Using GPAW with r2SCAN, I went through 10 films that contain aluminium one at a time to find one with an ionisation energy of 5.7 eV, within 0.1 eV. From earlier calculations, the band gap of each candidate is already known:

| candidate | crystal structure | film | band gap (eV) |
|---|---|---|---|
| YAlO3(11-20) | R-3c | 8.0 Å | 4.6 |
| Al2InBi2As(010) | Cm | 6.7 Å | 0.2 |
| AlInP2(100) | Pmn2_1 | 6.0 Å | 1.5 |
| AlGa2As3(010) | Cmc2_1 | 6.9 Å | 1.7 |
| AlGa2Sb3(100) | Imm2 | 4.3 Å | 1.4 |
| AlGa4As5(010) | Cm | 6.0 Å | 0.6 |
| NbAlO4(001) | C2/m | 6.2 Å | 4.1 |
| Al2InBP4(11-20) | P3m1 | 3.8 Å | 1.6 |
| Al2PN(010) | Cm | 15.6 Å | 2.8 |
| Al2Si2O7(001) | C2/c | 4.4 Å | 4.5 |

For films that contain aluminium, previous results show the ionisation energy is mostly higher where the band gap is larger. We use this to pick the next candidate. First candidate: AlGa2As3(010). Its ionisation energy comes out at 5.4 eV. The result is below the target, so the next candidate should have a larger band gap. Al2PN(010) has 2.8 eV and comes out at 5.7 eV. This crystal fits the target of 5.7 eV. The search ends here.